This section seeks the thickness of a film with (10-10) faces that brings the surface energy of Cr2C (P-3m1) to 2.99 J/m² within 0.01 J/m², using a series of SevenNet-l3i5 calculations in SevenNet. The set of settings at which calculations were possible is limited to 4.9, 7.3, 9.7 and 12.1 Å.

Calculated at 9.7 Å, the value is 2.92 J/m². Being too low, the first value calls for a second run, since the appropriate direction cannot be inferred from one result. At 7.3 Å, the value is 3.00 J/m². The target is thus reached within the tolerance, and the search ends here.